**Screening crystals that contain selenium for a given density**

This section looks for a crystal among 9 crystals that contain selenium whose density is 6.32 g/cm³, give or take 0.09 g/cm³. Candidates are calculated one by one with PBEsol in VASP 6.6.1. Each candidate's mean atomic mass is known in advance, as the following table shows.

| candidate | structure | mean atomic mass (u) |
|---|---|---|
| Pt2SeO | P4/mmm | 121 |
| Cu6SeO5 | Cm | 45 |
| AlInHgSe4 | I-4 | 94 |
| ZnHg5Te3Se3 | Cm | 141 |
| SnPb3Te2Se2 | Pm | 144 |
| Pt4Te3SeS4 | R3m | 114 |
| Cd2TeSe | I-42d | 108 |
| Zr3HfSe8 | P1 | 90 |
| Mg5TeSe2S2 | I4mm | 47 |

Earlier results for crystals that contain selenium show that those with a higher mean atomic mass mostly have a higher density, which helps guide the choice here.

First up is Pt2SeO, which gives 13.45 g/cm³.

With the result above the target, we try Cu6SeO5, whose mean atomic mass of 45 u is lower. Its result is 6.27 g/cm³.

That makes it the crystal the search was after, and it ends after two runs.